This part records a search among 12 crystals that contain strontium for a transverse speed of sound of 2.973 km/s, within 0.060 km/s. Each candidate was calculated on its own with rigid-ion Morse in LAMMPS.

From earlier calculations I already have the mean nearest-neighbour distance of every candidate. They are listed here:

```
candidate            mean nearest-neighbour distance (Å)
SrMgO2 (Pnma)                                     2.1634
SrTiFe2O6 (R3)                                    1.9715
Sr2CaO3 (P-3m1)                                   2.4906
Sr2SiGeO6 (Fm-3m)                                 2.0331
SrMgO2 (P4/mmm)                                   2.4091
Sr3ZrTi2O9 (Cmmm)                                 2.1223
Ba2Sr2CaO5 (Cm)                                   2.4914
BaSrZrTiO6 (P4/nmm)                               2.1557
Sr3ZrTi2O9 (P-3m1)                                2.1326
BaSrZrSnO6 (P4mm)                                 2.2252
Ba3SrSn2O8 (Amm2)                                 2.2242
Sr2MnO3 (C2/c)                                    2.1820
```

I chose candidates using a trend from earlier results for crystals that contain strontium. Within this group, a larger mean nearest-neighbour distance is mostly accompanied by a lower transverse speed of sound.

1. For the first candidate, Sr2MnO3, I obtained 2.249 km/s.
2. The value lies below the target, so I went on to SrTiFe2O6, whose mean nearest-neighbour distance is smaller (1.9715 Å). It gave 3.888 km/s.
3. The last two results place the target at a mean nearest-neighbour distance of about 2.0890 Å on a straight line. Nearest among the remaining crystals is Sr3ZrTi2O9 (Cmmm) (2.1223 Å), which gave 4.352 km/s.
4. Against the rule of thumb, Sr3ZrTi2O9 (Cmmm) took the value further from the target. The mean nearest-neighbour distance evidently does not decide everything, but I continued the search. To bring the value down, I turned to a crystal with a larger mean nearest-neighbour distance. That was SrMgO2 (Pnma), at 2.1634 Å, which gave 2.947 km/s.

This crystal is the one I was looking for, so the search ends here.